The aim is to identify, among 10 crystals of space group I4mm, one whose mean nearest-neighbour distance equals 2.7176 Å within 0.0100 Å. Each candidate is calculated separately in LAMMPS 22 Jul 2025 using EAM. The table below gives the known mean atomic mass for every candidate.

```json
[
  {"candidate": "AgAu5Pt6", "mean atomic mass (u)": 188.60},
  {"candidate": "Ta2W2Mo", "mean atomic mass (u)": 165.11},
  {"candidate": "Fe2Co2Ni3Pt", "mean atomic mass (u)": 75.09},
  {"candidate": "CoNi2Pd2", "mean atomic mass (u)": 77.83},
  {"candidate": "Ta2WMo2", "mean atomic mass (u)": 147.53},
  {"candidate": "Fe2CoPd2", "mean atomic mass (u)": 76.69},
  {"candidate": "Fe2CoNi2", "mean atomic mass (u)": 57.60},
  {"candidate": "TiTaCu2Ag", "mean atomic mass (u)": 92.76},
  {"candidate": "Fe2Co2Pd3", "mean atomic mass (u)": 78.40},
  {"candidate": "Fe2Co3Ni2", "mean atomic mass (u)": 57.98}
]
```

For crystals of space group I4mm, previous results show a tendency for the mean nearest-neighbour distance to be larger where the mean atomic mass is higher. This is used to guide the search.

Calculated first, CoNi2Pd2 gives a mean nearest-neighbour distance of 2.5743 Å. This lies below the target. With its higher mean atomic mass of 147.53 u, Ta2WMo2 is calculated next and gives 2.7673 Å. Too high, so TiTaCu2Ag is tried next, with a lower mean atomic mass of 92.76 u. Its result is 2.7199 Å. The deviation from the target is within the tolerance, which identifies this crystal as the one sought.